### A worked example: the ionisation energy of As (single layer) as a function of the strain along the line at right angles to a shortest lattice vector under uniaxial stress

Here we want to know what strain along the line at right angles to a shortest lattice vector under uniaxial stress brings the ionisation energy of As (single layer) to 4.07 eV, within a tolerance of 0.01 eV. Each step is a calculation with PBEsol using VASP. Before you choose, check which settings are available. The calculations exist only for 0, +1, +2 and +3 %.

The first calculation, at 0 %, gives 4.03 eV. With the first run at the end of the range and its value too low, the settings on one side are all that is left. The run with +1 % gives 4.09 eV. Here no available setting hits the target. Between 0 % and +1 %, two neighbours, the results fall on either side of 4.07 eV, and both miss the tolerance. The nearest result comes from +1 %: 4.09 eV. A straight-line estimate puts the target at about +0.7 %.